# Adjustment of share of Mg replaced by Zn to obtain a prescribed volume per atom for Mg4Te2SeS (Pm)

The share of Mg replaced by Zn at which the volume per atom of Mg4Te2SeS (Pm) equals 27.0 Å³ within 0.2 Å³ is sought. Calculations are carried out with AM05 in SIESTA. Calculations can be performed only at 0, 25, 50, 75 and 100 %.

At 0 %, a value of 29.4 Å³ is obtained in the first run. Because the first run was placed at the end of the available range and its value was too high, the search is restricted to the settings on one side. The next run uses 25 %, and 28.2 Å³ is obtained. The last two runs are joined by a straight line, which meets the target at roughly 50 %. A run at 50 %, the nearest available setting, yields 27.1 Å³. This is within the tolerance around the target of 27.0 Å³, and the search is ended after three runs.

All runs described above are listed in the table below in the order in which they were carried out.

```
share replaced (%)	volume per atom (Å³)
0	29.4
25	28.2
50	27.1
```